I had 11 crystals of space group R3 and wanted one with a minimum optical phonon frequency of 171.41 cm⁻¹, give or take 4.00 cm⁻¹. Using PET-OMat-S in UPET, I calculated the minimum optical phonon frequency for one candidate after another. For every candidate, the mean atomic mass is already known:

| candidate | mean atomic mass (u) |
|---|---|
| V3CrO6 | 30.1 |
| ScFeBi2O6 | 61.5 |
| Co3PtSi3Ge | 66.1 |
| Ca2NbAlS6 | 39.2 |
| Fe3PdIr3 | 121.5 |
| Hf3Si3N8 | 52.3 |
| Ga3In3WO12 | 48.9 |
| Li2NbBiO6 | 41.2 |
| SrFeSnAsO6 | 43.3 |
| Sc2FeRuO6 | 34.3 |
| TiRu2BiO6 | 55.5 |

In earlier results for crystals of space group R3, a higher mean atomic mass is mostly paired with a lower minimum optical phonon frequency. I used that pattern to decide which candidate to try.

The first candidate is Fe3PdIr3, and its minimum optical phonon frequency comes out as 99.29 cm⁻¹. Since the value is too low, I chose Co3PtSi3Ge, with a mean atomic mass of 66.1 u, which is lower. The result is 90.71 cm⁻¹. Against the rule of thumb, the result for Co3PtSi3Ge drifted away from the target. The mean atomic mass alone does not decide, and I went on. Falling short of the target, I turned to a crystal with a lower mean atomic mass, Sc2FeRuO6 at 34.3 u. It gives 170.70 cm⁻¹. The result for Sc2FeRuO6 is 170.70 cm⁻¹, close enough to 171.41 cm⁻¹, after three runs in total.